Adjusting the strain along [001] under uniaxial stress to obtain the required volume per atom in Ba3In2O6 (I4/mmm)

Using MACE with MACE-MPA-0, a series of runs is made to locate the strain along [001] under uniaxial stress at which the volume per atom of Ba3In2O6 (I4/mmm) matches 18.356 Å³ to within 0.020 Å³. Only the settings -2.4, -1.2, 0, +1.2 and +2.4 % are available for these runs.

Run one is made at -1.2 % and gives 17.991 Å³. The value so far is too low. Since stretching a crystal usually gives it more volume, the next setting lies on the side this indicates, and 0 % gives 18.106 Å³. On a linear estimate from the two most recent runs, the target lies near +2.6 %. A run at +2.4 %, the nearest available setting, gives 18.349 Å³. The target is reached to within tolerance, and the search ends.